The task is to find the biaxial strain in the (001) plane that gives SiGe5N8 (Pm) a band gap of 3.273 eV, to within 0.020 eV. The band gap is calculated with LAK in VASP 6.6.1. Before these calculations, the structures were relaxed with r2SCAN. The settings open to calculation are -0.8, 0, +0.8 and +1.6 %.

The search starts at -0.8 %, where the value is 3.450 eV.
The opening run sat at one end of the range of settings. Its value is too high. This leaves only the settings on one side. The search continues with +0.8 %, which yields 3.280 eV.
This lies within the tolerance. The search ends here.